Crystals that contain cobalt screened by net spin moment per atom

This search looked for a crystal among 12 crystals that contain cobalt whose net spin moment per atom came to 0.32 μB within 0.04 μB, calculating each candidate in turn with revPBE in Quantum ESPRESSO 7.5. Structural relaxation had been carried out earlier with a different method, PBE.

Before the search, the density of states near the Fermi level of each candidate was known from earlier calculations. The values were these.

```json
[
  {"candidate": "Ba2TaCoO6", "structure": "P4/mmm", "DOS within 0.2 eV of the Fermi level (states/eV per atom)": 0.277},
  {"candidate": "VCo2Sn", "structure": "Heusler", "DOS within 0.2 eV of the Fermi level (states/eV per atom)": 0.966},
  {"candidate": "FeCo2Te4", "structure": "C2/m", "DOS within 0.2 eV of the Fermi level (states/eV per atom)": 0.732},
  {"candidate": "Co2NiRh", "structure": "Pmm2", "DOS within 0.2 eV of the Fermi level (states/eV per atom)": 0.969},
  {"candidate": "Co2NiRu", "structure": "Pmm2", "DOS within 0.2 eV of the Fermi level (states/eV per atom)": 1.192},
  {"candidate": "Co2NiIr", "structure": "Pmm2", "DOS within 0.2 eV of the Fermi level (states/eV per atom)": 1.023},
  {"candidate": "AlCo6Mo", "structure": "P-6m2", "DOS within 0.2 eV of the Fermi level (states/eV per atom)": 1.129},
  {"candidate": "V4CoNiPt2", "structure": "Pm", "DOS within 0.2 eV of the Fermi level (states/eV per atom)": 0.910},
  {"candidate": "AlCoNi", "structure": "half-Heusler", "DOS within 0.2 eV of the Fermi level (states/eV per atom)": 1.542},
  {"candidate": "FeCoMo4B4", "structure": "P4/m", "DOS within 0.2 eV of the Fermi level (states/eV per atom)": 0.556},
  {"candidate": "CoIrBi2O6", "structure": "P4mm", "DOS within 0.2 eV of the Fermi level (states/eV per atom)": 0.682},
  {"candidate": "Co4AgRh", "structure": "P-6", "DOS within 0.2 eV of the Fermi level (states/eV per atom)": 0.820}
]
```

Among crystals that contain cobalt, a higher density of states near the Fermi level had mostly gone with a larger net spin moment per atom in earlier results, and the candidates were chosen accordingly.

The search started with AlCo6Mo, for which the result was 0.62 μB. A result that high called for a lower density of states near the Fermi level. The next candidate, V4CoNiPt2, with a density of states near the Fermi level of 0.910 states/eV per atom, gave 0.43 μB. A linear estimate from the last two results placed the target near a density of states near the Fermi level of 0.783 states/eV per atom. The closest remaining candidate was Co4AgRh, at 0.820 states/eV per atom, which gave 1.33 μB. Contrary to the rule of thumb, Co4AgRh gave a result further from the target. The density of states near the Fermi level evidently did not decide everything, and the search continued. Since the value was above the target, the search moved to a lower density of states near the Fermi level with Ba2TaCoO6, at 0.277 states/eV per atom, which gave 0.32 μB. The result matched the target of 0.32 μB within the tolerance, so this crystal was the one sought.